**Locating the pressure at which HfSnS4 (P-3m1) attains a required effective hole mass**

At which pressure does the effective hole mass of HfSnS4 (P-3m1) come to 0.64 mₑ within 0.01 mₑ? This was determined from a series of PBEsol calculations performed with CP2K. Structural relaxation had been carried out with PBE+D3(BJ) before the present calculations. Runs are available at 0, 0.5, 1 and 2 GPa and at no other settings.

The initial setting of 0 GPa results in 0.68 mₑ.

Since the first run was made at an extreme setting and the value obtained was too high, the remaining settings all lie on one side. Of these, 0.5 GPa is the next, and it gives 0.64 mₑ. This meets the target within the tolerance, and the search is therefore complete.